# A target Young's modulus among crystals of the Cu3Au type

Which of 10 crystals of the Cu3Au type reaches a Young's modulus of 115.7 GPa, within 9.0 GPa? We answer this with MACE-MPA-0 in MACE, calculating one candidate at a time.

Earlier calculations give the mean nearest-neighbour distance of each candidate, listed below.

| candidate | mean nearest-neighbour distance (Å) |
|---|---|
| NbPt3 | 2.827 |
| TaPt3 | 2.820 |
| MgIn3 | 3.288 |
| VPt3 | 2.775 |
| NaBi3 | 3.509 |
| Cd3Pd | 3.011 |
| YNi3 | 2.738 |
| ScGa3 | 2.918 |
| InIr3 | 2.816 |
| MgGa3 | 2.979 |

For crystals of the Cu3Au type, earlier results link a larger mean nearest-neighbour distance to a lower Young's modulus in most cases, and the choice of the next candidate follows this trend. The search begins with YNi3, which gives 148.8 GPa. Since the value is too high, we move to a larger mean nearest-neighbour distance and calculate TaPt3 (2.820 Å), which yields 186.5 GPa. With TaPt3, the value moves away from the target, which shows that the mean nearest-neighbour distance is not the only factor at work. To bring the value down, the next candidate is MgGa3, with a larger mean nearest-neighbour distance of 2.979 Å. It gives 29.9 GPa. The last two results, joined by a straight line, point to a mean nearest-neighbour distance of about 2.892 Å. Of the candidates left, ScGa3 lies closest with 2.918 Å. It gives 110.7 GPa. This crystal reaches the target of 115.7 GPa within the tolerance, and the search stops.